Finding the biaxial strain in the (100) plane that sets the density of Si2GeO6 (C222)

The target is a density of 2.833 g/cm³ for Si2GeO6 (C222), with a tolerance of 0.006 g/cm³. The biaxial strain in the (100) plane is varied, and each setting is calculated with PBEsol in Quantum ESPRESSO. Only the values -2, -1, 0, +1 and +2 % can be sampled in the calculations.

The first run, at -1 %, gives 2.861 g/cm³. The value so far is too high. We know that stretching a crystal usually lowers its density. The next run therefore used +1 %. It gave 2.804 g/cm³. A linear estimate from the last two runs puts the target near 0.0 %. The closest setting is 0 %. It gives 2.832 g/cm³. This value is close enough to the target. The search is complete after three runs.

The table below lists all runs in the order in which they were made.

```
strain (%),density (g/cm³)
-1,2.861
1,2.804
0,2.832
```